Screening of crystals that contain indium for a set formation energy

This search looks among 11 crystals that contain indium for a formation energy of −0.2020 eV/atom, within 0.0300 eV/atom, calculating one candidate at a time with PET-OMat-S+D3(BJ) in UPET. The table below lists the mean nearest-neighbour distance of each candidate, taken from earlier calculations.

| candidate | structure | mean nearest-neighbour distance (Å) |
|---|---|---|
| InAlSb2 | P3m1 | 2.7103 |
| In8Se5S3 | Cm | 2.5932 |
| Al3In2B3N8 | Pm | 1.7268 |
| GaIn2Se3 | Cm | 2.5831 |
| AlIn2AsP2 | Imm2 | 2.4359 |
| LiInSe2 | I-42d | 2.5267 |
| Al3Ga2InAs6 | Pm | 2.4678 |
| AlIn3Sb3P | R3m | 2.5889 |
| AlGa4InN6 | R3 | 1.9429 |
| In4Sb4Te10SeS | P1 | 2.8737 |
| YInN2 | I4_1/amd | 2.3140 |

The choice is guided by earlier results for crystals that contain indium: those with a larger mean nearest-neighbour distance mostly have a higher formation energy. The first candidate is LiInSe2, with a formation energy of −0.8659 eV/atom. Too low. Next comes In4Sb4Te10SeS, whose mean nearest-neighbour distance is larger at 2.8737 Å, and it gives −0.2138 eV/atom. That value lies within the tolerance, and the search among crystals ends here after two runs.